The question is at which pressure the lattice parameter c of FePd (P4/mmm) reaches 3.7053 Å, within 0.0030 Å. I answered it with r2SCAN calculations in VASP 6.6.1. Calculations can only be done at 0, 2.5, 5, 7.5 and 10 GPa.

At 0 GPa, the first calculation gives 3.7352 Å. So far the value is too high. The next setting follows from the fact that pressure usually shortens the lattice parameters, which points to 5 GPa. Its result is 3.7050 Å. This is close enough to 3.7053 Å, and the search ends after two runs.